### Matching a target formation energy across crystals of space group I4/mmm that contain fluorine

This page follows a search among 13 crystals of space group I4/mmm that contain fluorine for a formation energy of −1.2771 eV/atom, within 0.0400 eV/atom. Each candidate gets its own PET-MAD-S 1.6 calculation in UPET.

Previous calculations supply the volume per atom for all candidates. We list them here.

```
candidate   volume per atom (Å³)
NaLi2F3                      9.7
Na3ScCl4F2                  29.6
Bi2Cl5F                     36.1
K2Na3F5                     15.2
Li2AgF3                     11.7
Na3ScBr4F2                  34.7
Rb2MgF4                     16.1
K2PdF4                      17.1
Li3ScCl4F2                  25.1
Ca3Br4F2                    33.7
Na2Li3F5                    10.0
K2MgF4                      14.7
K3ScCl4F2                   35.8
```

Earlier results for crystals of space group I4/mmm that contain fluorine suggest a rule of thumb. If the volume per atom is larger, the formation energy is mostly higher as well, and this steers the search. We start with K2PdF4, which gives −2.3274 eV/atom. This is too low, so we move to a crystal with a larger volume per atom: Bi2Cl5F, with 36.1 Å³. It gives −1.2938 eV/atom. That makes this crystal the one we want, and we stop here.